## Selecting crystals of three elements by effective electron mass

Which of 15 crystals of three elements has an effective electron mass of 0.34 mₑ, within 0.02 mₑ? The effective electron mass is calculated with LDA in SIESTA 5.4.2, one candidate at a time.

Known band gap of the candidates, from earlier calculations:

| candidate | band gap (eV) |
|---|---|
| Ge3SnO8 (Immm) | 0.9 |
| ZnSnO2 (I4mm) | 1.3 |
| Ga5InN6 (Cm) | 1.4 |
| MgHgS2 (R3m) | 0.8 |
| Li4PCl (R-3m) | 0.6 |
| BaSr3F8 (Pm-3m) | 6.5 |
| CaLi6Cl8 (Fm-3m) | 6.2 |
| Sr2IBr3 (P-6m2) | 3.2 |
| Cd2HgF6 (C2/c) | 2.1 |
| Mg5ZnO6 (C2/m) | 3.8 |
| LiBiO3 (R3c) | 0.7 |
| Mg6HgTe7 (R3m) | 1.1 |
| Zn3CdO4 (Pm) | 0.4 |
| Zn2TeSe (P3m1) | 0.5 |
| Ga3InO6 (R3) | 2.3 |

In earlier results for crystals of three elements, those whose band gap is larger mostly have a larger effective electron mass. The selection follows this rule, restricted to crystals of three elements.

Zn2TeSe comes first and gives 0.08 mₑ. Below target, so a larger band gap is needed. ZnSnO2, at 1.3 eV, gives 0.24 mₑ. By linear estimate from the last two results, the target lies near a band gap of 1.8 eV. The closest remaining candidate, Cd2HgF6 at 2.1 eV, gives 0.35 mₑ. This matches the target of 0.34 mₑ within the tolerance, so the crystal is the one looked for.